We determine the biaxial strain in the (001) plane at which the minimum direct gap of Ga8SbAs6P (Pmm2) reaches 0.331 eV within 0.003 eV, using PBEsol calculations in VASP 6.6.1. Calculations are available only at the following settings: -2, -1, 0 and +1 %.

At 0 %, the initial calculation yields 0.311 eV.

The value falls short of the target, and the direction of change is not yet known. A run at -1 % gives 0.330 eV. As this is within tolerance of the target value, no further runs are needed.